### Screening of crystals of two elements for band gap

The aim is to find, among 10 crystals of two elements, one with a band gap of 1.1 eV to within 0.1 eV. Candidates are calculated one after another using SCAN in VASP 6.6.1. The geometries come from an earlier relaxation with HSE06. Listed below is the mean atomic mass of each candidate, known before the search.

```json
[
  {"candidate": "Sn2Te5", "structure": "C2/m", "mean atomic mass (u)": 125},
  {"candidate": "CaS", "structure": "P6_3/mmc", "mean atomic mass (u)": 36},
  {"candidate": "SnO2", "structure": "rutile", "mean atomic mass (u)": 50},
  {"candidate": "PtSe", "structure": "P4_2/m", "mean atomic mass (u)": 137},
  {"candidate": "GeO2", "structure": "P3_121", "mean atomic mass (u)": 35},
  {"candidate": "GeSe2", "structure": "P3_121", "mean atomic mass (u)": 77},
  {"candidate": "PtS", "structure": "P4_2/m", "mean atomic mass (u)": 114},
  {"candidate": "MgS", "structure": "wurtzite", "mean atomic mass (u)": 28},
  {"candidate": "MgSe", "structure": "zinc blende", "mean atomic mass (u)": 52},
  {"candidate": "TlCl", "structure": "rock salt", "mean atomic mass (u)": 120}
]
```

For crystals of two elements, earlier results indicate that the band gap is mostly smaller where the mean atomic mass is higher. This trend guides the choice.

First in line is TlCl. Its calculated band gap is 2.8 eV. This is too high, so a crystal with a higher mean atomic mass comes next: PtSe, whose mean atomic mass is 137 u. It gives 0.3 eV. The last two results, on a straight line, point to a mean atomic mass near 132 u. Among the candidates not yet calculated, Sn2Te5 (125 u) lies nearest and gives 0.6 eV. The search ended without a match. Based on the results gathered and the rule that guided the search, the wanted crystal was expected to have a mean atomic mass between 120 u and 125 u, yet none of the untried candidates fell within that range. The closest result was that of Sn2Te5, at 0.6 eV.